Here I try to find, out of 11 films that contain molybdenum, one whose density of states near the Fermi level is 0.454 states/eV per atom within 0.020 states/eV per atom. Each candidate is calculated separately with PBE in VASP 6.6.1.

I list below the mean nearest-neighbour distance of each candidate, as known from earlier calculations.

```
candidate       crystal structure                     film  mean nearest-neighbour distance (Å)
Al5Mo(10-10)               P6_322                    4.3 Å                                2.648
W4Mo(010)                    Fmmm                    4.5 Å                                2.597
CoNiMoSi6(100)               I4mm                    7.3 Å                                2.344
TiCoAuMo(110)                P4mm                    4.5 Å                                2.478
WMoN2(11-20)                 P3m1                    8.8 Å                                1.995
NbMoN2(11-20)               P-6m2                    7.4 Å                                2.091
W2MoSi6(100)                 Fmmm                    6.8 Å                                2.551
Ru2W4Mo3(001)                   –  14 Å, Ru at the surface                                2.645
WMoSi3Ge(110)                P4mm                    4.6 Å                                2.546
NbMoCN(11-20)                P3m1                    4.4 Å                                2.091
Nb2WMo2(110)                 C2/m                    8.5 Å                                2.638
```

My choice was guided by earlier results for films that contain molybdenum. In these, a larger mean nearest-neighbour distance mostly comes with a higher density of states near the Fermi level.

1. I start with WMoSi3Ge(110), whose density of states near the Fermi level comes out at 0.806 states/eV per atom.
2. Too high, so next comes CoNiMoSi6(100) with a smaller mean nearest-neighbour distance of 2.344 Å, giving 0.486 states/eV per atom.
3. The result is too high. I move to a smaller mean nearest-neighbour distance and try NbMoN2(11-20) (2.091 Å), which gives 0.443 states/eV per atom.

It matches the target of 0.454 states/eV per atom, so the search ends with this crystal.